### Which of the crystals of space group Fm-3m has the maximum zone-centre phonon frequency without LO shift we want

Among 11 crystals of space group Fm-3m, I searched for one with a maximum zone-centre phonon frequency without LO shift of 821.13 cm⁻¹, within 20.00 cm⁻¹. The calculations used PET-OMat-S in UPET, one candidate per run. From earlier calculations we have the mean nearest-neighbour distance for each candidate:

```
candidate  mean nearest-neighbour distance (Å)
SrRu2PbO6                                2.155
VMoCl2F6                                 2.208
Rb2HfCl6                                 2.734
Ca2NiMoO6                                2.088
VCrCl2F6                                 2.184
VWCl2F6                                  2.189
K2WSnO6                                  2.148
Pd7W                                     2.781
Ca6SnBiN2                                2.657
NbMo3                                    2.768
Y2TiAlO6                                 2.031
```

Earlier results tell us something about crystals of space group Fm-3m. When the mean nearest-neighbour distance is larger, the maximum zone-centre phonon frequency without LO shift is mostly lower. I relied on that. The search began with VWCl2F6. That gives 722.46 cm⁻¹. The value is too low. Next came Ca2NiMoO6, with a smaller mean nearest-neighbour distance of 2.088 Å. That gives 839.17 cm⁻¹. That settles it, after two runs in total.